One at a time, 14 crystals that contain aluminium are calculated with revTPSS in VASP until one gives a formation energy of −3.39 eV/atom within 0.10 eV/atom.

From earlier calculations, the volume per atom of every candidate is already known and is given in the following table.

```
candidate          volume per atom (Å³)
AlIn2PN2 (I-4m2)                 16.332
LaScAl2O6 (Imm2)                 10.339
AlGaInSb3 (P3m1)                 31.055
Sr2NbAlO6 (Fm-3m)                12.056
LaScAl2O6 (P-3m1)                11.973
Cs2AlInH6 (Fm-3m)                16.560
ScAlGa2N4 (P-42m)                12.021
Zr2AlC (P6_3/mmc)                17.198
LaLuAl2O6 (Imm2)                 10.300
Al4Pt (Ccce)                     17.276
BaHfAl2O6 (I-42m)                10.724
AlGa4As5 (I-4)                   22.871
AlGaCo2 (P4/mmm)                 11.307
AlRu (CsCl type)                 13.254
```

Within crystals that contain aluminium, previous results link a larger volume per atom mostly to a higher formation energy. The next candidate is chosen with this in mind.

Starting with LaScAl2O6 (P-3m1) yields −3.12 eV/atom. Since the value is too high, BaHfAl2O6 is tried next, having a smaller volume per atom of 10.724 Å³. It yields −2.99 eV/atom. The result for BaHfAl2O6 moved away from the target, against the rule of thumb, so volume per atom is not the only factor. The search continues. Next is LaLuAl2O6, whose volume per atom of 10.300 Å³ is smaller. Its result is −3.37 eV/atom. This crystal is the one sought, and the search ends after three runs.